The aim was to find the biaxial strain in the (001) plane at which the density of Ga3SbS4 (I4/mmm) reached 4.97 g/cm³, within 0.01 g/cm³. Each run was a PBE calculation in GPAW 26.7.0. Runs were possible only at -4.5, -3, -1.5 and 0 %.

The first run, at 0 %, gave 4.69 g/cm³. The value so far was too low. Since stretching a crystal usually lowers its density, the next run used -1.5 %, which gave 4.78 g/cm³. The straight line through the two latest points met the target at about -4.7 %. At -4.5 %, the nearest available setting, the result was 4.97 g/cm³. This met the target: at -4.5 % the value was 4.97 g/cm³, after three runs in all.